**Search over biaxial strain in the (100) plane for a target mean nearest-neighbour distance of ZrTiSn2Te8 (P2/m)**

For ZrTiSn2Te8 (P2/m), the biaxial strain in the (100) plane is varied until the mean nearest-neighbour distance comes to 2.853 Å, within 0.001 Å. The calculations use PBE+D3(BJ) in VASP. No settings other than -0.8, 0, +0.8 and +1.6 % can be run.

Run 1, at 0 %: 2.848 Å. The result so far is too low, and stretching a crystal usually moves its atoms apart. This points to +1.6 %. Result: 2.853 Å. This is within the tolerance, and the search ends after two runs.